**Biaxial strain in the (001) plane required for a target mean nearest-neighbour distance in Si4Ge5Sn (I-4m2)**

At which biaxial strain in the (001) plane does Si4Ge5Sn (I-4m2) have a mean nearest-neighbour distance of 2.4495 Å, within 0.0010 Å? This is determined with GFN1-xTB calculations in tblite 0.8.0. The available settings are limited to -3.6, -2.4, -1.2 and 0 %. No other values can be run.

The first run, at -1.2 %, gives 2.4672 Å.
The current value is too high, and stretching a crystal usually moves its atoms apart. The search therefore moves to -2.4 %. The result there is 2.4581 Å.
The last two runs, joined by a straight line, meet the target at roughly -3.5 %. The next run is at -3.6 %: 2.4493 Å.
With this result inside the tolerance, the search ends. It took three runs.